Searching crystals that contain nitrogen for a wanted transverse speed of sound

The task is to find a crystal among 12 crystals that contain nitrogen whose transverse speed of sound is 4.998 km/s. A deviation of 0.100 km/s is allowed. We calculate one candidate after another with MACE-MPA-0+D3(BJ) in MACE. We already have the mean atomic mass of each candidate. The table shows these values.

| candidate | structure | mean atomic mass (u) |
|---|---|---|
| ScAl2InN4 | Pmmm | 34 |
| Al5GaN6 | P31m | 24 |
| Sc2AlInN4 | Pmmm | 36 |
| Al3PN2 | Imm2 | 23 |
| Zr3Hf3SN6O2 | Cm | 64 |
| AlSiCN | P3m1 | 20 |
| AlGaIn3N5 | R3m | 51 |
| BaNa2MgPNO8 | P3 | 27 |
| Zr3Si3N8 | P-6 | 34 |
| B6As5N | P31m | 38 |
| Ga6As5N | P31m | 67 |
| ZrTiSi2N4O2 | P1 | 28 |

The choice is guided by earlier results for crystals that contain nitrogen. In those, the mean atomic mass and the transverse speed of sound mostly move in opposite directions. A higher mean atomic mass therefore points to a lower transverse speed of sound. The first calculation is for ScAl2InN4. It gives 5.120 km/s. This is too high. So we pick a crystal with a higher mean atomic mass: Sc2AlInN4, with 36 u. It gives 5.007 km/s. The tolerance is met. We have found the crystal we were looking for.